Using PBEsol in the unnamed code, I calculate the ionisation energy of 13 films that contain sulfur one by one until one comes to 4.3 eV, within 0.1 eV. The table below lists the band gap of each candidate, taken from earlier calculations.

\begin{tabular}{lrrr}
\hline
candidate & crystal structure & film & band gap (eV) \\
\hline
SrSnS2(010) & P2\_1/c & 5.8 Å & 1.5 \\
Ga4CdBi4S(010) & R3m & 6.6 Å & 0.1 \\
Zn2SeS(11-20) & P3m1 & 3.9 Å & 3.0 \\
ZnHgSeS(11-20) & P3m1 & 10.1 Å & 1.0 \\
Zn2CdHgS4(11-20) & P3m1 & 9.8 Å & 1.5 \\
Sc2TeS2(010) & Immm & 12.6 Å & 0.9 \\
BeAg2SnS4(100) & I-4 & 14.1 Å & 1.2 \\
Mg5Se2S3(010) & Cm & 4.1 Å & 3.3 \\
Zn4Se3S(11-20) & R3m & 5.9 Å & 2.0 \\
Al2In2S5O(100) & C2 & 13.6 Å & 0.9 \\
Hg5Si2Ge3S5(11-20) & – & 9 Å, Si at the surface & 0.5 \\
Zn5TeSe2S2(010) & Imm2 & 4.0 Å & 1.9 \\
Mg2ZnSe2S(100) & Cmc2\_1 & 18.5 Å & 2.5 \\
\hline
\end{tabular}

I choose the candidates using a trend from earlier results: among films that contain sulfur, the ionisation energy is mostly higher where the band gap is larger. The first candidate is Zn2SeS(11-20), and its ionisation energy comes out as 6.1 eV. This is too high, so I take a crystal with a smaller band gap next: Hg5Si2Ge3S5(11-20), whose band gap is 0.5 eV. It gives 5.2 eV. Since the value is too high, I move to Ga4CdBi4S(010), whose band gap is smaller at 0.1 eV. The result is 4.4 eV. This is the crystal I was looking for, so the search ends after three runs.